The biaxial strain in the (001) plane at which the volume per atom of W3Si4Ge2 (I4/mmm) reaches 14.22 Å³, within 0.03 Å³, was determined by calculations with PBEsol in VASP. Only 0, +0.75, +1.5 and +2.25 % are available as settings for these runs.

At 0 %, the first run gave 13.89 Å³. The run so far gave a value that is too low, and stretching a crystal usually gives it more volume. This points towards +0.75 %, which was run next and gave 14.06 Å³. A linear estimate from the last two runs puts the target at about +1.46 %, so the nearest setting available, +1.5 %, was used next. It gave 14.23 Å³. With this result the target of 14.22 Å³ is reached within the tolerance, and the search was ended after three runs.